The question is which biaxial strain in the (0001) plane brings the minimum direct gap of Y3InN4 (R-3m) to 2.02 eV, within 0.01 eV. Each run uses r2SCAN in the unnamed plane-wave code. Before these calculations, each structure was relaxed with PBE. Only the settings -2.4, -1.2, 0, +1.2 and +2.4 % are available for runs.

Starting at +1.2 % gives 1.98 eV. The value falls short of the target, and the right direction is not yet clear. At −1.2 %, the result is 1.78 eV.

Wrong direction. The next run, at +2.4 % on the other side, gives 2.01 eV. That is close enough to 2.02 eV, within tolerance, so no further run is made.

Run log, in the order the calculations were made:

```
strain (%)  minimum direct gap (eV)
1.2                            1.98
−1.2                           1.78
2.4                            2.01
```